Calculations at the PBE+D3(BJ) level in SIESTA are used here to find at which pressure the lattice parameter c of LaAsO4 (I4_1/amd) equals 6.545 Å, within 0.008 Å. At present, the calculations can be carried out at 0, 4, 8, 12 and 16 GPa only.

Starting at 0 GPa, the calculation gives 6.633 Å.

Our value at this stage is too high, and pressure usually shortens the lattice parameters. The next setting is therefore 8 GPa, with a result of 6.547 Å. The search is complete after two runs, since the value meets the tolerance.